Finding the biaxial strain in the (0001) plane that gives Ga3Sb2As (P3m1) the density we want

We run VASP with r2SCAN on Ga3Sb2As (P3m1) and change the biaxial strain in the (0001) plane until the density lands on 5.192 g/cm³, within 0.010 g/cm³. We can only run calculations at 0, +1, +2 and +3 %, so those are the settings we have to work with.

Running first at 0 %, we get 5.443 g/cm³. Right now we are too high. Here the physics helps: stretching a crystal usually lowers its density. That points us to +1 %, which gives 5.358 g/cm³. A straight line through our last two results says about +3.0 %. We pick +3 %, the setting nearest to it, and get 5.198 g/cm³. That is within the tolerance, so we stop here after three runs.